## Screening tantalum-doped crystals for a chosen change in volume per atom

To find the crystal among 13 tantalum-doped crystals whose change in volume per atom is 1.14 %, within 0.10 %, the candidates were calculated one by one with GPAW at the PBEsol level.

From earlier calculations, the distance to the site's neighbours is available for every candidate, as shown in the following table.

```
candidate   crystal structure                      defect  mean distance to neighbours (Å)
Zr5Ge3               P6_3/mcm  Ta-doped, cell of 32 atoms                             3.19
NbCo4Mo                 F-43m  Ta-doped, cell of 24 atoms                             2.76
GeSnO4                P-42_1m  Ta-doped, cell of 24 atoms                             2.01
Ca3VAs2C                P-6m2  Ta-doped, cell of 28 atoms                             2.13
TiAl4Ag2Mo             P4/mmm  Ta-doped, cell of 32 atoms                             2.73
HfGeO4                 Pmn2_1  Ta-doped, cell of 24 atoms                             2.01
MoB2                   P6/mmm  Ta-doped, cell of 24 atoms                             2.40
W3MoO12                  Pmm2  Ta-doped, cell of 32 atoms                             1.93
SrGa2                  P6/mmm  Ta-doped, cell of 24 atoms                             3.04
Si2Ge3Sn                 Imm2  Ta-doped, cell of 30 atoms                             2.54
Nb2PC                P6_3/mmc  Ta-doped, cell of 32 atoms                             2.20
TiNbAlC                 P-3m1  Ta-doped, cell of 32 atoms                             2.15
ReWO6                  P4/mbm  Ta-doped, cell of 32 atoms                             1.96
```

Previous results for tantalum-doped crystals reveal a tendency for a larger distance to the site's neighbours to accompany a smaller change in volume per atom, and the candidates were chosen with this in mind.

The search begins with Ta-doped Zr5Ge3, for which the calculation gives -0.84 %. Since the result is too low, I chose a crystal with a smaller distance to the site's neighbours next, namely Ta-doped NbCo4Mo (2.76 Å), and it gives 0.00 %. A linear estimate from the last two results places the target near a distance to the site's neighbours of 2.18 Å. Among the candidates left, Ta-doped Nb2PC is closest at 2.20 Å, and its result is -0.01 %. Contrary to the rule of thumb, the result for Ta-doped Nb2PC went away from the target, showing that the distance to the site's neighbours is not all that counts, and so the search carries on. Because the last result is too low, Ta-doped GeSnO4 was taken next, as its distance to the site's neighbours of 2.01 Å is smaller, and the calculation gives 1.15 %. Since this result lies within the tolerance, this crystal is the one being looked for, and the search was complete after four runs.